Searching among crystals of space group R-3m for a target formation energy

The task is to find, among 10 crystals of space group R-3m, one whose formation energy is -0.645 eV/atom to within 0.050 eV/atom. Each candidate is calculated in turn with PBE+D3(BJ) in CP2K. The following table gives the mean nearest-neighbour distance for each candidate, as obtained in earlier calculations.

| candidate | mean nearest-neighbour distance (Å) |
|---|---|
| ZnPb3S4 | 2.82 |
| CsBiO2 | 2.63 |
| NaBiS2 | 2.85 |
| Hg2AsBr | 2.87 |
| LiSbO2 | 2.32 |
| KBiO2 | 2.54 |
| MgTl2As2 | 2.82 |
| Na5CuSb2 | 2.90 |
| Sb2Te3 | 3.05 |
| RbBiO2 | 2.58 |

We can use what is known about crystals of space group R-3m. In earlier results, those with a larger mean nearest-neighbour distance mostly had a higher formation energy, and we choose the next candidate accordingly.

Our first calculation is for CsBiO2, with a result of -1.258 eV/atom. To bring the result up, we pick a crystal with a larger mean nearest-neighbour distance, namely Hg2AsBr at 2.87 Å. The calculation gives -0.114 eV/atom. To bring the result down, we pick a crystal with a smaller mean nearest-neighbour distance, namely ZnPb3S4 at 2.82 Å. The calculation gives -0.614 eV/atom. So this crystal fits the target within the tolerance, and we stop here.